We sought the biaxial strain in the (0001) plane at which TiMo3CN3 (P3m1) had an in-plane stress of −13.08 GPa, within 1.00 GPa, and answered the question with PBEsol in VASP 6.6.1. Calculations could be performed at -1.6, -0.8, +0.8 and +1.6 %, and at these settings alone.

The first run, at +1.6 %, gave 11.01 GPa. So far the result had been too high. It is known that more stretching needs more tensile stress. The search therefore moved to −0.8 %, and this gave −6.15 GPa.

The last two runs, joined by a straight line, pointed to about −1.77 %. The next run was therefore made at −1.6 %, the nearest setting available, and gave −12.73 GPa. This result met the target of −13.08 GPa within the tolerance, which ended the search after three runs.